### Band gap as a selection criterion for crystals of space group F-43m

Problem: from 10 crystals of space group F-43m, find a crystal with a band gap of 0.802 eV (tolerance 0.100 eV). The band gap is computed with PBEsol in GPAW 26.7.0 for one candidate at a time. For each candidate, the table lists the mean nearest-neighbour distance obtained in earlier calculations.

```
candidate	mean nearest-neighbour distance (Å)
InBSeF4	1.86
Li2InCu	2.71
CsKMnH6	1.96
LiInAuSn	2.96
NbMnInCo	2.63
CsKNiF6	2.07
ZnAl4CdO8	1.94
SrZrTiPbO6	2.14
BaNaRePbO6	2.11
KNaNbBiO6	2.16
```

For crystals of space group F-43m, earlier results suggest that a larger mean nearest-neighbour distance usually comes with a smaller band gap, so the choice follows that trend.

The first candidate is ZnAl4CdO8. Its band gap comes out as 3.169 eV. Since the value exceeds the target, we turn to a crystal with a larger mean nearest-neighbour distance, NbMnInCo (2.63 Å). Its result is 0.000 eV. The result is below the target. The next candidate should have a smaller mean nearest-neighbour distance, and KNaNbBiO6 (mean nearest-neighbour distance 2.16 Å) gives 0.787 eV. Its result lies within the tolerance, so this is the crystal that was looked for.